Which crystal has a minimum direct gap of 2.8 eV, within 0.1 eV? There are 10 crystals of space group P-3m1 to choose from. We calculate the minimum direct gap for one at a time, with TPSS in VASP.

Earlier calculations give the volume per atom of each candidate. They are listed below.

```
candidate	volume per atom (Å³)
Lu2InN3	12.56
SrCd2As2	26.16
La2O3	16.40
Hf2GeN4	13.76
Li6Br3N	16.40
Hf2SN2	14.26
Hf2CN4	12.35
K2PtC2	24.58
CaMg2Bi2	30.40
SrMg2Bi2	32.36
```

Earlier results for crystals of space group P-3m1 show that those with a larger volume per atom mostly have a smaller minimum direct gap. We use this to choose the next candidate.

The first candidate is SrCd2As2. Its minimum direct gap comes out as 0.2 eV.

The value falls short of the target. Next is Hf2CN4, with a smaller volume per atom, namely 12.35 Å³. The calculation gives 2.8 eV.

This crystal is the one we were looking for.